# Ta7Fe6 (R-3m): finding the biaxial strain in the (0001) plane that gives the wanted volume per atom

Here we look for a biaxial strain in the (0001) plane that brings the volume per atom of Ta7Fe6 (R-3m) to 14.016 Å³. The tolerance is 0.020 Å³. The runs use PBEsol in VASP. Keep the available settings in mind. They are -0.8, 0, +0.8 and +1.6 %, and nothing in between.

At +0.8 %, the first run gives 14.233 Å³.

The last value was too high. Since stretching a crystal usually gives it more volume, the right move is toward -0.8 %. The result there is 14.012 Å³.

That falls within the tolerance. We are done after two runs.

To hit exactly 14.016 Å³, interpolation between the runs suggests about -0.771 %.